Thickness of a film with (001) faces and the work function of SrSi2 (P4_332)

The aim of this series of runs is to find the thickness of a film with (001) faces at which the work function of SrSi2 (P4_332) reaches 3.585 eV, within 0.001 eV. Each run is an r2SCAN calculation in the unnamed code. Runs can be carried out at 4.9, 6.5, 8.1 and 9.7 Å and at no other settings.

The initial run is made at 8.1 Å and gives 3.582 eV. The result is too low, but one run cannot show which way the setting should change, so the next calculation is done at 4.9 Å. It gives 3.310 eV.

The result moved in the wrong direction, so the next calculation is placed on the opposite side, at 9.7 Å. It gives 3.585 eV. With this the search was complete, since the result is within the tolerance.